**Finding the biaxial strain in the (11-20) plane that gives ZnHgTeSe (P3m1) its wanted mean nearest-neighbour distance**

The task: find the biaxial strain in the (11-20) plane that gives ZnHgTeSe (P3m1) a mean nearest-neighbour distance of 2.562 Å, within 0.002 Å. We use Stillinger-Weber in LAMMPS. The available runs use -1.5, 0, +1.5 and +3 %, and nothing lies in between.

The search begins at 0 %, which gives 2.551 Å.

The current result is too low. Since stretching a crystal usually moves its atoms apart, the next run moves to +1.5 %, which gives 2.562 Å.

The search ends here, since the result matches 2.562 Å within the tolerance.